Finding the share of Mg replaced by Cd that gives MgZnO2 (P3m1) a chosen longitudinal speed of sound

The longitudinal speed of sound of MgZnO2 (P3m1) is to be brought to 5.297 km/s, within 0.080 km/s, by a suitable choice of share of Mg replaced by Cd. The calculations use SevenNet-l3i5 in SevenNet. Calculations can be run only at the settings 0, 33.3, 66.7 and 100 %, so the answer has to be taken from among these values.

Starting at 0 %, the calculation gives 6.573 km/s.

The search began at the edge of the available settings, where the result came out too high. This leaves one direction open, and the run with 66.7 % gives 5.271 km/s. The result lies within the tolerance, and the search stops here.